The goal is a crystal with a band gap of 6.080 eV, within 0.200 eV. The candidates are 13 crystals that contain nitrogen. We compute them one after another with HSEsol in the unnamed code. Before computing these properties, we relaxed each structure with PBEsol. Each candidate is listed with its known mean atomic mass.

| candidate | structure | mean atomic mass (u) |
|---|---|---|
| ScAl3Ga2N6 | Cm | 29 |
| AlGa2N3 | P3m1 | 35 |
| Sc4AlN5 | C2/m | 28 |
| SiGeN2O | P2_1 | 29 |
| BeAgN | P2_1/c | 44 |
| GaAlN2 | R3m | 31 |
| TiMo3C2N2 | P3m1 | 48 |
| RuWN2 | P3m1 | 78 |
| Y3AlN4 | R-3m | 44 |
| NbMo2N3 | I4/mmm | 54 |
| Ni3N | P6_322 | 48 |
| CrMo3N4 | P-3m1 | 49 |
| Si3N4 | P31c | 20 |

Previous results on crystals that contain nitrogen indicate that the band gap is mostly smaller where the mean atomic mass is higher. The search relies on this trend.

Our first candidate, Sc4AlN5, yields 1.135 eV. The value lies below the target, so we move to a lower mean atomic mass. Si3N4 has 20 u and gives 6.001 eV. This lies within the tolerance, so this crystal is the one looked for.